## Step by step: screening crystals that contain antimony for their mean nearest-neighbour distance

Here we search 13 crystals that contain antimony for one with a mean nearest-neighbour distance of 2.612 Å, with a tolerance of 0.020 Å. Each step is a PBEsol calculation in GPAW 26.7.0 for a single candidate.

The table below gives the mean atomic mass of each candidate, which we know beforehand.

```
candidate      structure  mean atomic mass (u)
In4SbAs2P           Pmm2                  95.2
Sb2TeS2           I4_1md                  87.0
CdCuSb      half-Heusler                  99.2
K2Hg2SbP           P-6m2                 105.4
Ga4SbAs3           P-43m                  78.2
Al2SbP             P-4m2                  51.7
NbCoSb      half-Heusler                  91.2
MgGeSb2             R-3m                  85.1
BaSb2             P6/mmm                 127.0
MgTiSb2S6             R3                  50.8
Na5CuSb2            R-3m                  52.8
Al3InSbAs3          Ima2                  67.8
CaMgCdSb2           P3m1                  84.1
```

A useful pattern from earlier results: among crystals that contain antimony, a higher mean atomic mass mostly comes with a larger mean nearest-neighbour distance. We will use this as a guide. Our first calculation is for Al3InSbAs3, with a result of 2.513 Å. We are below the target, so we go to Ga4SbAs3, whose mean atomic mass of 78.2 u is higher. This gives 2.499 Å. This is a reminder that a rule of thumb can fail: Ga4SbAs3 took us further from the target. The mean atomic mass is not the only factor, so we keep searching. Since the value falls short, we look for a higher mean atomic mass. Sb2TeS2 has 87.0 u, and its result is 2.582 Å. A linear estimate from the last two results suggests a mean atomic mass of about 90.2 u. Among the crystals still left, NbCoSb is nearest, at 91.2 u. Its result is 2.553 Å. The rule of thumb did not hold for NbCoSb, whose result moved away from the target. Other things besides the mean atomic mass play a role, so the search goes on. Since the value falls short, we look for a higher mean atomic mass. In4SbAs2P has 95.2 u, and its result is 2.611 Å. This is within the tolerance of the target, so this crystal is the one we were looking for.